The question is at which biaxial strain in the (11-20) plane the maximum atomic spin moment of TiNbCrN3 (P3m1) reaches 2.178 μB, within 0.010 μB. I answer it with PBEsol calculations in GPAW 26.7.0. I can run the calculations only at the following settings: -2, -1, 0, +1 and +2 %.

The first run, at 0 %, gives 2.131 μB. With the value below the target and only one run done, I probe at −1 %. The result is 2.077 μB. Drawing a straight line through the last two runs puts the target at roughly +0.9 %. I take +1 %, the nearest available, and get 2.183 μB. This is within the tolerance, so I stop here.